# Determination of the biaxial strain in the (100) plane at which Ti10SiGe5 (Amm2) attains a target density

The question addressed was at which biaxial strain in the (100) plane the density of Ti10SiGe5 (Amm2) attains 5.621 g/cm³, within 0.010 g/cm³. It was answered by PBEsol calculations performed with VASP 6.6.1. Calculations can be performed only at the following settings: 0, +1, +2 and +3 %.

A first calculation was made at 0 %, yielding 5.801 g/cm³. A value that is too high has been obtained up to this point. Since stretching a crystal usually lowers its density, the setting +1 % is selected next, and the result is 5.708 g/cm³. According to a straight line through the last two runs, the target lies at about +1.9 %. The closest setting available, +2 %, gave 5.616 g/cm³. The tolerance is met, and the search is concluded with three runs in total.